# Which pressure gives Sn (I4_1/amd) the Fermi velocity we want

Using LDA in SIESTA 5.4.2, we look for the pressure at which Sn (I4_1/amd) reaches a Fermi velocity of 13.223 ×10⁵ m/s, allowing 0.020 ×10⁵ m/s either way. Runs can only be done at the following settings: 0, 1, 2 and 3 GPa.

The first result, at 0 GPa, is 13.065 ×10⁵ m/s. The first run already used the setting at one end of the range, and the result came out too low. That leaves only the settings on one side, so the next run uses 2 GPa, which gives 13.383 ×10⁵ m/s. From a straight line through the last two points, the target should be at roughly 1.0 GPa. At 1 GPa, the nearest setting, we get 13.229 ×10⁵ m/s. With that, the result is inside the tolerance and no further runs are needed.